The biaxial strain in the (001) plane at which MgNb3 (Pm-3n) has the wanted density

Goal: find the biaxial strain in the (001) plane at which MgNb3 (Pm-3n) has a density of 6.692 g/cm³ (±0.007 g/cm³). All runs used PET-OMat-S in UPET 0.3.1. Runs are only available at -1, 0, +1 and +2 %.

At 0 % the result is 6.728 g/cm³. Stretching a crystal usually lowers its density. With the current value too high, that points to +1 %, and the run there gives 6.695 g/cm³. That is within the tolerance, so the search stops here.